Finding the pressure that gives CuPt3 (Pmmm) a desired minimum optical phonon frequency

The question addressed here is at which pressure the minimum optical phonon frequency of CuPt3 (Pmmm) reaches 79.4 cm⁻¹, within 0.4 cm⁻¹, and it is answered by PET-MAD-S 1.6 calculations in UPET. Calculations are available only at 0, 2.5, 5, 7.5 and 10 GPa, so the answer can be given only in terms of these settings.

The first setting tried is 0 GPa, which gives 74.7 cm⁻¹.

With the first run at one end of the range producing a value that was too low, only settings lying on one side were left to examine. Of these, 2.5 GPa came next, and the result was 77.0 cm⁻¹.

A linear estimate from the two latest runs gives about 5.1 GPa for the target, and the nearest available setting, 5 GPa, produces 79.3 cm⁻¹.

No further calculation is required, as this result already lies within the tolerance.